Which of 10 films with (0001) faces has a surface energy of 0.33 J/m², within 0.04 J/m²? The surface energy is calculated with EAM in LAMMPS, one candidate at a time. Earlier calculations give the following mean nearest-neighbour distance for each of the candidates.

| candidate | crystal structure | film | mean nearest-neighbour distance (Å) |
|---|---|---|---|
| Fe2Ni9Pt(0001) | P-3m1 | 18.6 Å | 2.4768 |
| AlCu4(0001) | R-3m | 10.4 Å | 2.5367 |
| TiNi3(0001) | P6_3/mmc | 14.6 Å | 2.5536 |
| Al3Cu2(0001) | P-3m1 | 5.0 Å | 2.4539 |
| Mg(0001) | R-3m | 5.2 Å | 3.1159 |
| Al(0001) | P6_3/mmc | 7.0 Å | 2.8458 |
| Cu9Au2Pt(0001) | P-3m1 | 12.8 Å | 2.5819 |
| Cu(0001) | P6_3/mmc | 6.3 Å | 2.5327 |
| MgAl2(0001) | CdI2 type | 7.2 Å | 2.9183 |
| Fe2Ni(0001) | P-3m1 | 4.9 Å | 2.3982 |

Since earlier results for films with (0001) faces show that those with a larger mean nearest-neighbour distance mostly have a lower surface energy, the mean nearest-neighbour distance of each candidate offered a guide to where its surface energy would lie.

The first candidate is Cu(0001), and its surface energy comes out as 1.17 J/m². The result lies above the target. The next candidate therefore has a larger mean nearest-neighbour distance: Al(0001), at 2.8458 Å, which gives 0.85 J/m². With the value too high, a candidate with a larger mean nearest-neighbour distance follows. Mg(0001), whose mean nearest-neighbour distance is 3.1159 Å, gives 0.35 J/m². This crystal is the one that was looked for, and the search ends after three runs.